**Searching crystals of space group Pm-3m for a wanted maximum zone-centre phonon frequency without LO shift**

We have 14 crystals of space group Pm-3m to choose from. We want one with a maximum zone-centre phonon frequency without LO shift of 591.0 cm⁻¹, give or take 20.0 cm⁻¹. Each candidate is calculated in turn with MACE-MPA-0 in MACE 0.3.16. Earlier calculations give the bulk modulus of each candidate. Here they are.

```
candidate  bulk modulus (GPa)
Sc3AlO                  90.53
Hf3TaC4                309.48
Sc3GaO                 105.32
BaCa3O                  26.37
Ta3NbC4                374.63
Ni3HgC                 177.57
CaNi3C                 147.63
CdNi3C                 174.31
Ba3GeSe4                43.24
Mg3InB                  56.07
Ca3ZnO                  44.58
Cr3AlN                 217.42
YSc3N                   63.12
Sc3InO                  92.91
```

To choose, we use what earlier results show for crystals of space group Pm-3m. Those with a higher bulk modulus mostly have a higher maximum zone-centre phonon frequency without LO shift as well.

First candidate: Ca3ZnO. Its maximum zone-centre phonon frequency without LO shift is 244.4 cm⁻¹. The result is too low. We move to a higher bulk modulus and take Hf3TaC4 (309.48 GPa). It gives 613.3 cm⁻¹. The result is too high. We move to a lower bulk modulus and take Cr3AlN (217.42 GPa). It gives 580.0 cm⁻¹. The search is over after three runs: this crystal is the one we were looking for.